How to find the pressure that gives CoSi2 (fluorite) a wanted density

We want to find the pressure at which CoSi2 (fluorite) has a density of 4.991 g/cm³, allowing 0.010 g/cm³ either way. Each run is a calculation with CHGNet 0.3.0 in the chgnet package. Runs are available at 0, 2, 4 and 6 GPa and at no other settings.

Our starting point is 0 GPa, which gives 4.956 g/cm³. It helps to recall that pressure raises the density. With the value too low, this points us toward 2 GPa, which gives 4.993 g/cm³.

This result is close enough to the target, so the search stops after two runs. If we interpolate between our runs, the setting that gives exactly 4.991 g/cm³ is about 1.89 GPa.